The question is at which biaxial strain in the (001) plane the mean nearest-neighbour distance of CoNi2PdGe4 (Pm) reaches 2.3683 Å, within 0.0009 Å, and PET-OMat-S calculations in UPET 0.3.1 are used to find it. The calculations can only be done at -3.6, -2.4, -1.2 and 0 %, not at values in between.

The first run, at 0 %, gives 2.3860 Å.

At this point the result is too high. We know that stretching a crystal usually moves its atoms apart, so the search moves to -1.2 %, and that run gives 2.3787 Å.

From a straight line through the last two runs, the target should be met at around -2.9 %. The closest setting is -2.4 %, and it gives 2.3725 Å.

A straight line through the last two runs reaches the target at about -3.2 %. The nearest available setting is -3.6 %, which gives 2.3681 Å.

That falls within the tolerance, so no further runs are needed.

To keep track of everything, I have put all the runs in one table, in the order they were done.

| strain (%) | mean nearest-neighbour distance (Å) |
|---|---|
| 0 | 2.3860 |
| -1.2 | 2.3787 |
| -2.4 | 2.3725 |
| -3.6 | 2.3681 |